## A target defect formation energy among point defects in crystals that contain scandium

This section seeks, among 14 point defects in crystals that contain scandium, one whose defect formation energy is 3.867 eV within 0.400 eV. Each candidate is calculated in turn with PBEsol in Quantum ESPRESSO. Listed in the following table is the outward shift of the neighbours of each candidate, as obtained in earlier calculations.

```
candidate	crystal structure	defect	mean outward shift of neighbours (Å)
Y2Sc3AlN6	Cm	N vacancy (next to 1 Sc and 4 Y), cell of 35 atoms	0.054
LiSc2Co	Heusler	Sc vacancy, cell of 31 atoms	-0.435
ScAl2N3	Cm	N vacancy (site 1 of 6), cell of 35 atoms	-0.070
ScAlIn2O6	R3	Al-on-In antisite (site 2 of 2), cell of 40 atoms	-0.167
YScAl4N6	Cm	Al vacancy (site 2 of 2), cell of 35 atoms	0.270
Sc3InN4	I4/mmm	Sc vacancy (site 2 of 2), cell of 31 atoms	0.119
YScIn2N4	Pmmm	In vacancy, cell of 31 atoms	0.145
YSc	WC type	Y-on-Sc antisite, −2.4% biaxial strain in the (0001) plane, cell of 36 atoms	0.040
Sc3GaIn4N8	P3m1	In-on-Sc antisite (site 2 of 3), cell of 48 atoms	0.071
Y3Sc2GaN6	P3m1	Ga-on-Sc antisite (site 1 of 2), cell of 36 atoms	-0.046
ScPdSb	Imm2	Sb-on-Sc antisite, +0.75% biaxial strain in the (110) plane, cell of 24 atoms	0.032
MgSc	R-3m	Mg vacancy, cell of 31 atoms	-0.018
Sc5AlInN7	Cm	Sc vacancy (site 4 of 5), cell of 27 atoms	0.126
ScInO3	R-3	In-on-Sc antisite, cell of 40 atoms	0.052
```

For point defects in crystals that contain scandium, earlier results indicate that a larger outward shift of the neighbours usually comes with a higher defect formation energy. The search uses this as a guide.

First, the Sb-on-Sc antisite in ScPdSb is calculated, giving a defect formation energy of 2.936 eV. The result is too low, so the next candidate should have a larger outward shift of the neighbours: the In-on-Sc antisite in Sc3GaIn4N8, at 0.071 Å, which gives 3.689 eV. Since the result is close enough to the target of 3.867 eV, this is the crystal sought, found after two runs.